The question here is at which strain along [010] under uniaxial stress the uniaxial stress of W4Mo3 (Fmm2) reaches −3.292 GPa, within 0.700 GPa. We answer it with EAM calculations in LAMMPS 22 Jul 2025. For this question the available settings are -2, -1, +1 and +2 %. Intermediate values cannot be run.

At +2 %, the first calculation gives 7.239 GPa. The result so far is too high, and more stretching needs more tensile stress. On that basis the search continues with +1 %, which returns 3.646 GPa. Drawing a straight line through the last two results, we expect the target at about −0.9 %. The nearest setting we can use is −1 %, and it gives −3.681 GPa. With this result inside the tolerance, the search is complete. It took three runs in total.